Which pressure brings the maximum zone-centre phonon frequency without LO shift of RbN3 (P4/mmm) to 2238 cm⁻¹? We accept anything within 6 cm⁻¹. To find out, we run PBEsol in Quantum ESPRESSO. The catch is that runs exist for 0, 4, 8 and 12 GPa and for nothing in between.

Start with 0 GPa. The value comes out at 2159 cm⁻¹. At the extreme setting used first, the computed value is too low. The remaining settings lie on a single side, and 8 GPa is taken next. It gives 2238 cm⁻¹. This is close enough to 2238 cm⁻¹. We are done, after two runs.